Among 11 crystals of space group I-4m2 that contain arsenic, we looked for one with an estimated Vickers hardness of 3.4 GPa, within 0.1 GPa. The estimated Vickers hardness was calculated with PET-MAD-S 1.6 in UPET, candidate by candidate. Earlier calculations gave the bulk modulus of each candidate. The table lists them.

| candidate | bulk modulus (GPa) |
|---|---|
| Al5As4P | 70 |
| Al3AsP2 | 75 |
| Al2GaAs3 | 67 |
| Ga5Sb4As | 52 |
| Ga3SbAs2 | 58 |
| In5As4P | 57 |
| GaIn2As2N | 77 |
| AlIn2SbAs2 | 56 |
| AlIn2As3 | 61 |
| In5Sb4As | 46 |
| Ga5As4P | 65 |

The choice followed earlier results for crystals of space group I-4m2 that contain arsenic. In these, the estimated Vickers hardness was mostly higher where the bulk modulus was higher. A first calculation on AlIn2SbAs2 gave an estimated Vickers hardness of 4.2 GPa. The result was above the target. We chose Ga5Sb4As, whose bulk modulus was lower at 52 GPa. It gave 4.9 GPa. This time the rule of thumb failed. Ga5Sb4As was further from the target. So bulk modulus was not all that counted, and we continued. To lower the result, we selected a crystal with a lower bulk modulus: In5Sb4As, at 46 GPa. Its calculation yields 3.4 GPa. The crystal matched the target. We stopped here.